Searching crystals of space group Cmmm for a wanted formation energy

The question is which of 8 crystals of space group Cmmm has a formation energy of −2.09 eV/atom, within 0.09 eV/atom. The formation energy is calculated for one candidate at a time with PBE in ABINIT 10.8.3. For each candidate, the table below lists the volume per atom from earlier calculations.

```json
[
  {"candidate": "TiMo3", "volume per atom (Å³)": 15.899},
  {"candidate": "SiGeO4", "volume per atom (Å³)": 8.854},
  {"candidate": "TaAlO4", "volume per atom (Å³)": 10.574},
  {"candidate": "VGaO4", "volume per atom (Å³)": 10.199},
  {"candidate": "TaV", "volume per atom (Å³)": 16.071},
  {"candidate": "GeSnO4", "volume per atom (Å³)": 11.162},
  {"candidate": "AgMo3", "volume per atom (Å³)": 16.254},
  {"candidate": "InCd", "volume per atom (Å³)": 25.375}
]
```

Among crystals of space group Cmmm, the volume per atom and the formation energy have mostly risen together in earlier results: where the volume per atom is larger, the formation energy is usually higher. The search uses this as a guide. The first candidate is TiMo3, and its formation energy comes out as −0.06 eV/atom. The result is above the target. I turn to a crystal with a smaller volume per atom, SiGeO4 (8.854 Å³), which gives −2.05 eV/atom. The search is complete after two runs, since this crystal is the one that was looked for.